Among 8 crystals that contain silicon, we look for a band gap of 3.385 eV, allowing 0.100 eV. Candidates are calculated one after another with LDA in VASP 6.6.1. The crystal structures were relaxed beforehand with PBEsol. The table below gives the known mean atomic mass of every candidate.

```
candidate    structure  mean atomic mass (u)
MgZnSiO4    I2_12_12_1                    26
ZnSi2GeO7           C2                    28
NiPd2IrSi4          Pm                    72
NiPdSi2         P2_1/m                    55
SiC                R3m                    20
HfTa3Si4          Pmmm                   104
Ni2PtSi2Ge        Pmm2                    74
Sr2Ca2SiGe      Pmn2_1                    59
```

Among crystals that contain silicon, a higher mean atomic mass has mostly gone with a smaller band gap in earlier results. We use this to pick candidates.

1. We start with Ni2PtSi2Ge, which gives 0.000 eV.
2. The value is too low, and MgZnSiO4, having a lower mean atomic mass of 26 u, is therefore examined. It gives 3.398 eV.

This is the crystal we were after, which completes the search.